Biaxial strain in the (001) plane that gives Cd2Bi2S4IBr (Cm) the wanted mean nearest-neighbour distance

This run series determines the biaxial strain in the (001) plane at which the mean nearest-neighbour distance of Cd2Bi2S4IBr (Cm) reaches 2.6345 Å, within 0.0008 Å. Each run is a PET-OMAD-S calculation in UPET. Calculations are restricted to the settings 0, +1.2, +2.4 and +3.6 %.

A first calculation is made at +3.6 %. It returns 2.6320 Å. With +1.2 %, the second run gives 2.6421 Å. It is chosen because the first run, made at the end of the range, gave a value that is too low. Only one side of the range was left to search. The results at +1.2 % and +3.6 % bracket the target. The next run therefore uses +2.4 %, which lies between them. It gives 2.6362 Å. Between +2.4 % and +3.6 % there is no further setting to try. The target of 2.6345 Å falls between their two results, but both miss the tolerance. The best available setting is +2.4 %, which gives 2.6362 Å. A linear estimate puts the target at roughly +2.9 %.